Sc3InN4 (C2/m): pressure required for a target mean nearest-neighbour distance

The task is to find the pressure that brings the mean nearest-neighbour distance of Sc3InN4 (C2/m) to 2.2579 Å, within 0.0010 Å, with SevenNet-l3i5 calculations in SevenNet. Calculations are available only at 0, 1.5, 3, 4.5 and 6 GPa.

A first calculation at 4.5 GPa gives 2.2460 Å. It is known that pressure usually brings the atoms closer together. As the current value is too low, the next run uses 3 GPa and gives 2.2517 Å. Drawn through the last two runs, a straight line meets the target at about 1.4 GPa. The next run is at 1.5 GPa, the nearest setting, and gives 2.2576 Å. This lies within the tolerance, and the search ends after three runs.